Among 10 crystals that contain oxygen, we seek one whose mean nearest-neighbour distance is 2.1601 Å, to within 0.0100 Å. Each candidate is calculated in turn with PBEsol, using GPAW. The known values of the mean atomic mass for the candidates are given in the following table.

| candidate | structure | mean atomic mass (u) |
|---|---|---|
| HfGeSn2O8 | Immm | 51 |
| BaAg2O2 | I4_1/amd | 77 |
| MgGeO3 | C2/c | 29 |
| Lu2YAlO6 | I4/m | 56 |
| TiAl3O6 | R3 | 22 |
| Ba3HfTi2O9 | P4/mmm | 55 |
| SrFeCO2 | P4/mmm | 37 |
| ZnSiO3 | R3m | 28 |
| SiGe2SnO8 | Pmmm | 35 |
| HfTiPb2O6 | Pmm2 | 74 |

The choice is guided by a tendency seen in earlier results for crystals that contain oxygen: a higher mean atomic mass mostly goes with a larger mean nearest-neighbour distance.

Starting with ZnSiO3, we obtain 1.7944 Å. The value lies below the target, which points to a crystal with a higher mean atomic mass. For BaAg2O2, with 77 u, the result is 2.1601 Å. The value is within the tolerance of the target, and this crystal is the one sought.